We look for a crystal among 13 crystals that contain nitrogen whose minimum direct gap is 1.95 eV, to within 0.10 eV. Candidates are calculated one by one with MS2 in GPAW. All crystal structures were first relaxed with PBEsol, and the calculations were then done on those structures. Before the search, we already know the mean atomic mass of each candidate, as listed below.

| candidate | structure | mean atomic mass (u) |
|---|---|---|
| GaInN2 | P-4m2 | 53.1 |
| Y4ScInN6 | P-6m2 | 50.0 |
| Al5Ga3N8 | Cm | 28.5 |
| AlN | wurtzite | 20.5 |
| ScGaN2 | R-3m | 35.7 |
| Sc2AlInN4 | P4/mmm | 36.0 |
| Al5C3N | P6_3/mmc | 20.5 |
| InAlN2 | P3m1 | 42.5 |
| ZnGeN2 | Pna2_1 | 41.5 |
| InAlN2 | I-42d | 42.5 |
| ScAlN2 | P4/mmm | 25.0 |
| YInN2 | Pm | 57.9 |
| ScInN2 | P4/mmm | 46.9 |

Among crystals that contain nitrogen, a higher mean atomic mass has mostly gone with a smaller minimum direct gap in earlier results. We use this to pick the next candidate.

First we calculate InAlN2 (I-42d), which gives 1.53 eV.

Too low. Moving to a lower mean atomic mass, the search takes ScGaN2, at 35.7 u, which returns 3.18 eV.

From a linear estimate based on the last two results, the target should lie at a mean atomic mass of roughly 40.8 u. We take ZnGeN2, whose mean atomic mass of 41.5 u is nearest, and get 1.91 eV.

ZnGeN2 meets the target with 1.91 eV. The search took three runs.